A target band gap among crystals that contain lutetium

The goal is a crystal with a band gap of 4.63 eV, within 0.10 eV. The candidates are 16 crystals that contain lutetium. We compute them one after another with PBEsol in VASP. The mean atomic mass is already known for every candidate, as listed below.

```
candidate    structure  mean atomic mass (u)
LuCuNCl           P3m1                  72.0
LuNi2GeB2       I4/mmm                  64.4
Lu3Te3N          P-62m                 131.7
LuYCuOs          F-43m                 129.4
LuVO4           I4_1/a                  48.3
LuNi4As2      P4_2/mnm                  79.9
LaLuO3        P6_3/mmc                  72.4
CsLuS2        P6_3/mmc                  93.0
LuHg         CsCl type                 187.8
LuYSi2O7          C2/c                  39.3
LuNbO4            C2/m                  55.3
LuYSc2O6        P4/mmm                  45.0
LuGa4In3O12         R3                  49.5
Lu2HgS4         spinel                  97.0
LuScIn2N4         P2/m                  63.2
La4LuSc3Si4       C2/m                  81.5
```

Previous results on crystals that contain lutetium indicate that the band gap is mostly smaller where the mean atomic mass is higher. The search relies on this trend.

We compute LuYCuOs first and obtain 0.00 eV. Since the value is below the target, we try LuYSi2O7, with a lower mean atomic mass of 39.3 u. This gives 4.70 eV. The search is complete after two runs, as this crystal meets the target within the tolerance.